Question: at which strain along [100] under uniaxial stress does the band gap of Zn8Cd2TeSeS8 (Pm) reach 0.523 eV, within 0.007 eV? I answer it with PBEsol calculations in Quantum ESPRESSO 7.5. My calculations are restricted to -1.5, -0.75, 0, +0.75 and +1.5 %, so the answer has to come from those runs.

At -1.5 % the first run gives 0.625 eV. With the first run at an end of the range and its value too high, only settings on one side remain. I tried -0.75 % and got 0.592 eV. Taking the last two points as a straight line puts the target at roughly +0.82 %, so I go to +0.75 %, the nearest setting. It gives 0.522 eV. That is inside the tolerance, and I need no further runs.